### The density of In4SbAs2P (Amm2) as a function of strain along [010] under uniaxial stress

We seek the strain along [010] under uniaxial stress that brings the density of In4SbAs2P (Amm2) to 5.440 g/cm³. The tolerance is 0.005 g/cm³. Calculations use GFN1-xTB in tblite 0.8.0. Calculations are available only at -0.8, 0, +0.8 and +1.6 %.

The search begins at 0 %, with a result of 5.471 g/cm³.

So far the value is too high. The next setting is +1.6 %, chosen because stretching a crystal usually lowers its density. It gives 5.419 g/cm³.

A straight line through the last two points meets the target near +0.95 %. We take +0.8 %, the nearest setting, which gives 5.442 g/cm³.

It matches the target of 5.440 g/cm³ within the tolerance. No further runs are needed.